The task is to find a crystal with a mean nearest-neighbour distance of 2.21 Å among 10 crystals that contain niobium. A result within 0.03 Å counts. We run PBEsol in the unnamed code, one candidate at a time.

To guide the choice, we use the mean atomic mass. It is known for all candidates, as listed below.

| candidate | structure | mean atomic mass (u) |
|---|---|---|
| NbAl3 | I4/mmm | 43 |
| HfNbMo2N4 | P3m1 | 65 |
| TaNb6 | I4/mmm | 105 |
| NbO2 | I4_1/amd | 42 |
| Nb2WCN2 | P3m1 | 68 |
| NbWSiC | P3m1 | 79 |
| HfNb2 | P-3m1 | 121 |
| NbRuMo2 | P4/mmm | 96 |
| Sr2NbInS6 | Pmm2 | 58 |
| Ta3NbSe10 | Pm | 102 |

For crystals that contain niobium, past results show a trend. When the mean atomic mass is higher, the mean nearest-neighbour distance is mostly larger as well. We let this guide the search.

We begin with NbWSiC. Its calculated mean nearest-neighbour distance is 2.30 Å. Since the value exceeds the target, the next candidate should have a lower mean atomic mass. This is Nb2WCN2, at 68 u, which yields 2.19 Å. This crystal is the one we were looking for.